**Finding the share of Sn replaced by Si that gives Ge11Sn5 (Pm) its target mean nearest-neighbour distance**

This part of the work searches over share of Sn replaced by Si for Ge11Sn5 (Pm) until its mean nearest-neighbour distance matches 2.4549 Å to within 0.0060 Å, using r2SCAN calculations in VASP 6.6.1. For now, the set of settings we can run is limited to 0, 40, 60, 80 and 100 %.

First up is the run at 100 %, which gives 2.4025 Å. A value that is too low from the very end of the range narrows things down to one side. Our next run therefore used 60 %, and it returned 2.4521 Å. That result falls inside the tolerance, which completes the search.